**Search among crystals of space group P3m1 for a given Young's modulus**

Calculations with PET-OMat-S in UPET, one candidate at a time, look for a Young's modulus of 33.2 GPa within 3.0 GPa among 11 crystals of space group P3m1.

From previous calculations, the candidates have the following mean nearest-neighbour distances:

```
candidate,mean nearest-neighbour distance (Å)
InCuSn,2.72
CoCuPdSn,2.47
In2Co2Au,2.59
In2NiAgAu,2.71
Cu2Ag7Sn3,2.84
Ga3InAs2N2,2.19
Al4GaInAs6,2.49
Si5Pb,2.41
Si3Ge5Pb3C,2.43
Y2MgAu2Sn,2.87
Mg2ZnTe2S,2.61
```

Earlier results for crystals of space group P3m1 show that a larger mean nearest-neighbour distance mostly goes with a lower Young's modulus. This guides the choice of candidates.

For Al4GaInAs6, the first candidate, Young's modulus is 90.5 GPa. Above the target, so a larger mean nearest-neighbour distance is tried next. Cu2Ag7Sn3, at 2.84 Å, gives 19.4 GPa. Linear estimate: mean nearest-neighbour distance of about 2.77 Å. Closest remaining candidate InCuSn (2.72 Å) gives 17.0 GPa. Against the rule of thumb, the result for InCuSn moved away from the target. Mean nearest-neighbour distance alone does not decide it. Search continues. Since the target is undershot, the next candidate is Mg2ZnTe2S, whose mean nearest-neighbour distance is smaller at 2.61 Å, and it returns 35.8 GPa. Match found after four runs: this crystal meets 33.2 GPa within tolerance.